The aim is to find, among 12 crystals that contain germanium, a crystal whose minimum direct gap is within 0.030 eV of 0.384 eV. Each candidate is calculated in turn with SCAN in GPAW 26.7.0. The structures had been relaxed with rev-vdW-DF2 before these calculations. The known mean atomic mass of the candidates is as follows:

```
candidate          mean atomic mass (u)
Sc2Ge2Te5 (P-3m1)                    97
GeSnO2 (P4mm)                        56
Ge3SnTeSe3 (Pm)                      88
GeSnSe2 (Pmc2_1)                     87
Ge4Te2SeS (Pm)                       82
YGe2SbTe5 (P3m1)                    110
Y2Ge2Te5 (P-3m1)                    107
ScGe2SbSe5 (P3m1)                    79
Ge4TeSe2S (Pm)                       76
Ge2SeS (P2_1/m)                      64
Ge2SeS (Pmc2_1)                      64
GeBi4Te7 (P-3m1)                    150
```

Earlier results for crystals that contain germanium show that those with a higher mean atomic mass mostly have a smaller minimum direct gap, which guides the choice.

We start with Ge2SeS (Pmc2_1), whose minimum direct gap comes out as 1.242 eV. A higher mean atomic mass should lower the result, so YGe2SbTe5 (110 u) is calculated next, giving 0.504 eV. Since the result is too high, we turn to a higher mean atomic mass and take GeBi4Te7 (150 u). It gives 0.393 eV. This result is within tolerance of the target, so this is the crystal sought.